Calculations with SevenNet-0 in SevenNet are used to find the strain along [010] under uniaxial stress at which Cd3HgTe4 (Pm) has a uniaxial stress of -0.75 GPa, to within 0.08 GPa. Calculations are available for -3, -1.5, +1.5 and +3 % only.

Starting at +1.5 %, a value of 0.39 GPa is obtained. So far the value is too high. -3 % is tried next, since more stretching needs more tensile stress. It gives -0.79 GPa.

The target of -0.75 GPa is met within the tolerance, and the search is stopped. An interpolation between the runs gives about -2.85 % as the setting for exactly -0.75 GPa.